Target: a lattice parameter a of 3.1571 Å for Mo (bcc), within 0.0020 Å, to be reached by adjusting the share of Mo replaced by Fe. Runs use PET-OMat-S in UPET 0.3.1. Calculations are available at 0, 3.12, 6.25 and 12.5 % and at no other settings.

The first run, at 3.12 %, gives 3.1530 Å.

Too low, with no direction known from one run. Second run at 0 %: 3.1608 Å.

No available setting gives 3.1571 Å within the tolerance. Between the neighbours 0 % and 3.12 % it would be reached at about 1.5 %, judging by a straight line through their results. Closest run: 0 %, 3.1608 Å.